**Selecting by mean nearest-neighbour distance from a set of crystals of four elements**

Which of 15 crystals of four elements has a mean nearest-neighbour distance of 2.4412 Å, within 0.0300 Å? The mean nearest-neighbour distance is calculated with PBEsol in GPAW, one candidate at a time.

To guide the search, we use the mean atomic mass of each candidate, which is already available:

```
candidate            mean atomic mass (u)
TiVSiGe (Pmm2)                      49.88
ZrTiPb2O6 (P4/mmm)                  64.95
TaGaGeC (R3m)                       83.83
Ti2ZnCuSi4 (P-4m2)                  42.12
Be6BiAsP2 (Fmm2)                    39.99
AuSbSeS (R3m)                      107.44
TaPbNO2 (P4/mmm)                    86.83
Zn2SiGeN4 (Pc)                      35.94
Ti2TaNb2N5 (C2/m)                   53.25
Zr2Pb2Te3Se3 (Amm2)                121.66
ZrAl2W3C2 (P3m1)                    90.09
SrSc2TiO6 (Imm2)                    32.14
PtRuSiGe (Pmn2_1)                   99.22
Ge2PNO (Cc)                         41.25
HfTiRuN3 (P3m1)                     61.57
```

We can be guided by a trend seen before in crystals of four elements: those with a higher mean atomic mass mostly have a larger mean nearest-neighbour distance.

Starting with Be6BiAsP2, we find a mean nearest-neighbour distance of 2.2523 Å. Since the value is too low, we look for a higher mean atomic mass. HfTiRuN3, at 61.57 u, gives 2.1427 Å. The value for HfTiRuN3 is further from the target than before. This shows that the mean atomic mass alone does not fix the result, and the search continues. We are below the target, so we move to ZrAl2W3C2, with a higher mean atomic mass of 90.09 u. Its result is 2.2930 Å. A straight line through the last two results puts the target at a mean atomic mass of about 118.21 u. Of the remaining crystals, Zr2Pb2Te3Se3 comes nearest (121.66 u), and it gives 2.7706 Å. Drawing a straight line through the last two points, we expect the target near a mean atomic mass of 99.89 u. The closest remaining candidate is PtRuSiGe, at 99.22 u, which yields 2.4424 Å. This crystal meets the requirement, and we stop here after five runs.